The share of Sn replaced by Ge at which the maximum zone-centre vibration frequency of Si2SnC (R3m) equals 743.50 cm⁻¹ within 1.00 cm⁻¹ is sought. Calculations are carried out with r2SCAN in the unnamed code. The available settings are limited to 0, 33.3, 66.7 and 100 %, and no runs are possible at other values.

Starting at 66.7 %, the first result is 731.32 cm⁻¹. The value obtained so far lies below the target. To determine the direction in which to proceed, a run at 100 % is added, and 743.08 cm⁻¹ is obtained. The target is met at 100 %, where the value is 743.08 cm⁻¹. The search required two runs.